# Locating a wanted ionisation energy among films with (110) faces

The task is to find, among 12 films with (110) faces, the one with an ionisation energy of 4.5 eV within 0.1 eV. Calculations with PBE in PySCF 2.15.1 treat the candidates one by one. Before these calculations, a relaxation with LDA fixed the crystal structures.

The table below lists the band gap for each candidate, taken from earlier calculations.

```
candidate       crystal structure                     film  band gap (eV)
In5Sb3P2(110)                   –   11 Å, P at the surface            0.4
InSb(110)                       –  11 Å, Sb at the surface            0.6
SnS2(110)                   I-42d                    5.7 Å            1.8
CsTl2Cl3(110)                   –   8 Å, Tl at the surface            2.3
In5Bi2Sb3(110)                  –  11 Å, Bi at the surface            0.5
CsAg2Cl3(110)                   –   8 Å, Ag at the surface            0.6
AgInTe2(110)                I-42d                    9.0 Å            1.1
InAs(110)             zinc blende                   10.7 Å            0.7
PbSe(110)               rock salt                    4.4 Å            1.5
In5Sb3As2(110)                  –  11 Å, As at the surface            0.5
CsRb2Cl3(110)                   –   8 Å, Rb at the surface            4.3
CsCl(110)                       –   8 Å, Cs at the surface            4.5
```

For films with (110) faces, earlier results link a larger band gap to a higher ionisation energy in most cases. The choice of the next candidate follows this trend. The first result, for In5Bi2Sb3(110), is 4.1 eV. The value is too low, so AgInTe2(110), with a larger band gap of 1.1 eV, comes next and gives 5.0 eV. A straight line through the last two results puts the target at a band gap of about 0.8 eV. Among the remaining candidates, InAs(110) comes nearest (0.7 eV) and gives 4.7 eV. The result exceeds the target. The search moves to a smaller band gap and takes InSb(110) (0.6 eV), which gives 4.4 eV. This crystal is the one the search looks for, so the search stops here.